**Band gap of BaSrTi2O6 (Cm) as a function of biaxial strain in the (010) plane**

Task: find the biaxial strain in the (010) plane at which BaSrTi2O6 (Cm) has a band gap of 2.140 eV (tolerance 0.010 eV). Method: PBEsol, in VASP. Given: calculations can be carried out at -1.6, -0.8, 0, +0.8 and +1.6 % and at no intermediate or further setting.

Starting at 0 %: 2.056 eV. The result falls short of the target. To find the direction, a second run is made at −1.6 %, giving 1.919 eV.

The last two runs, joined by a straight line, put the target near +0.98 %. Run at +0.8 %, the closest available: 2.139 eV. That meets the target: +0.8 %, with 2.139 eV, after three runs.